We look for the strain along [001] under uniaxial stress that brings the minimum direct gap of Al3InN4 (I4/mmm) to 3.100 eV, with a tolerance of 0.010 eV. The calculations use LDA as implemented in SIESTA 5.4.2. The structures used here come from a prior relaxation with PBEsol. We can run calculations at -1.2, 0, +1.2 and +2.4 %, and at no other settings.

Our first run is at -1.2 % and gives 2.950 eV. Next came 0 %, which gave 3.025 eV. It was chosen because the first run, made at the outermost setting, had produced a value that was too low, leaving only the settings on one side. From a linear estimate based on the last two runs, the target lies at about +1.2 %. Running at +1.2 %, the nearest available setting, yields 3.104 eV. The result falls within the tolerance, which completes the search in three runs.